We want to find the strain along [100] under uniaxial stress at which the density of LaYAl2O6 (I-42m) comes to 6.027 g/cm³, to within 0.008 g/cm³, and use PBEsol calculations in Quantum ESPRESSO for this purpose. It is worth keeping in mind that the runs are limited to a fixed set of settings, namely -3.6, -2.4, -1.2 and 0 %.

We start at 0 % and obtain 6.005 g/cm³. Our current result is too low. We know from physics that stretching a crystal usually lowers its density. This points to -2.4 % as the next setting, and the calculation gives 6.083 g/cm³. A straight line through the last two runs reaches the target at about -0.7 %. The nearest setting available is -1.2 %, which gives 6.044 g/cm³. The settings -1.2 % and 0 % are neighbours in the available range, and the target of 6.027 g/cm³ lies between their results, yet neither result falls within the tolerance. The closer of the two is -1.2 %, with 6.044 g/cm³. A straight line between the two results reaches the target at about -0.7 %.